It is to be found which of 9 films with (10-10) faces reaches an electron affinity of 4.00 eV to within 0.09 eV. For this, HSE06@PBE calculations in GPAW are run on one candidate at a time. Prior to these calculations, all structures were relaxed with PBE. For each candidate, the band gap has been determined in earlier calculations. These values are collected in the table below.

```
candidate             crystal structure    film  band gap (eV)
AlN(10-10)                     wurtzite  13.5 Å           3.93
CdSe(10-10)                    wurtzite  11.4 Å           1.84
InP(10-10)                     wurtzite  10.9 Å           1.54
Al5InN6(10-10)                     P31m   9.6 Å           3.58
AlAuO2(10-10)                  P6_3/mmc   7.6 Å           1.15
BN(10-10)                      wurtzite  11.1 Å           5.30
Rb2SnF6(10-10)                    P-3m1  10.7 Å           7.64
ZnTe(10-10)                    wurtzite  15.1 Å           2.29
Mg3Cd3Te2SeS3(10-10)               P31m  19.5 Å           2.24
```

Earlier results for films with (10-10) faces show that those with a larger band gap mostly have a smaller electron affinity. This trend is used to guide the choice of candidates.

A first calculation was made for BN(10-10), giving 1.98 eV.

The value is too low. The search moves to a smaller band gap. For AlAuO2(10-10), with 1.15 eV, the result is 4.16 eV.

From a straight line through the last two points, the target is expected at a band gap of about 1.45 eV. The run was made for InP(10-10), whose band gap of 1.54 eV is closest, giving 4.02 eV.

This crystal is therefore taken to be the one sought, and the search is concluded after three runs.